Problem: for ZnSiN2 (R-3m), which strain along [0001] under uniaxial stress brings the basal-plane lattice thermal conductivity at 300 K to 14.4 W/(m K) within 0.1 W/(m K)? Each trial is a PBEsol calculation in VASP. Runs are possible only at 0, +0.8, +1.6 and +2.4 %.

A first run at 0 % yields 16.2 W/(m K). Result of the first run: too high, at the end of the range. Hence the search continues on the one remaining side, with +1.6 %, which gives 14.4 W/(m K). This is within the tolerance, and the search stops here, after two runs.